The task is to find which of 11 films with (11-20) faces comes to an ionisation energy of 6.377 eV, allowing 0.080 eV. The candidates are calculated with PBE in CP2K, one at a time. A separate method, LDA, was used to relax the crystal structures before these calculations were made. For each candidate, the band gap has been calculated before, and the values are given in the table below.

```
candidate,crystal structure,film,band gap (eV)
Al2InBSb4(11-20),R3m,10.5 Å,0.33
Ga3SbAsP(11-20),P3m1,8.0 Å,0.85
Cd3Te2Se(11-20),P3m1,4.5 Å,2.21
MgSnSeS(11-20),R3m,5.9 Å,1.71
ScGaN2(11-20),R-3m,7.7 Å,0.81
Zn3Cd2Se2S3(11-20),R3m,5.9 Å,2.19
Si2GeC(11-20),P3m1,3.4 Å,0.62
Mg2SeS(11-20),R3m,14.2 Å,2.88
CdSnTe2(11-20),R-3m,4.3 Å,0.81
Zn5Se2S3(11-20),R3m,7.6 Å,2.47
Na2YScF8(11-20),–,"8 Å, Sc at the surface",6.54
```

The choice of candidates was guided by a trend seen in earlier results for films with (11-20) faces: those with a larger band gap mostly have a higher ionisation energy.

Na2YScF8(11-20) is calculated first, with a result of 8.134 eV. The value is too high. The next choice is therefore Mg2SeS(11-20), which has a smaller band gap of 2.88 eV, and its result is 6.418 eV. Since this lies within the tolerance, this crystal is the one being searched for.